### FeAg (R-3m): control of the density by variation of the biaxial strain in the (10-10) plane

Calculations with PBE, performed in VASP, are used to find the biaxial strain in the (10-10) plane that brings the density of FeAg (R-3m) to 8.935 g/cm³ within 0.010 g/cm³. The set of settings for which runs are possible is limited to -0.8, 0, +0.8 and +1.6 %.

At 0 %, a value of 9.010 g/cm³ is obtained.

It is known that stretching a crystal usually lowers its density. With the value so far too high, +1.6 % was therefore calculated next, giving 8.861 g/cm³.

The last two runs define a straight line that meets the target near +0.81 %. The closest setting that can be used is +0.8 %, which gives 8.932 g/cm³.

This is within the tolerance of the target, 8.935 g/cm³, and the search was ended after three runs.